Tuning the mean nearest-neighbour distance of B2SbN (single layer) by biaxial strain in its plane

The question addressed is which biaxial strain in its plane gives B2SbN (single layer) a mean nearest-neighbour distance of 1.660 Å to within 0.001 Å. The answer comes from a series of r2SCAN calculations in VASP. No runs can be made between the listed settings, which are 0, +0.75, +1.5 and +2.25 %.

A first calculation at 0 % yields 1.653 Å. It is known that stretching a crystal usually moves its atoms apart. With the value so far too low, the workflow continues on the side this indicates and calculates +0.75 %, which yields 1.656 Å. From the last two points, a linear estimate places the target at roughly +1.75 %. The run at +1.5 %, the closest setting on offer, returns 1.660 Å. This result lies within the tolerance around the target of 1.660 Å, so the search stops here after three runs.